## Finding the share of Ge replaced by Zr that gives Si3Ge3N8 (Pm) the wanted density

The question here is at which share of Ge replaced by Zr the density of Si3Ge3N8 (Pm) reaches 4.02 g/cm³, within 0.01 g/cm³. I answer it with calculations using MACE-MPA-0 in MACE. The calculations can be set up at 0, 33.3, 66.7 and 100 %, and at no other settings.

The run at 0 % comes out at 4.24 g/cm³.

The value from the first run, taken at an end of the range, was too high. The settings left to try all lie on the same side of it. Of these, 66.7 % is next, with a result of 4.11 g/cm³.

The value changed the right way but not enough, so I go on to 100 %, which gives 4.02 g/cm³.

This meets the target of 4.02 g/cm³ within the tolerance, which ends the search.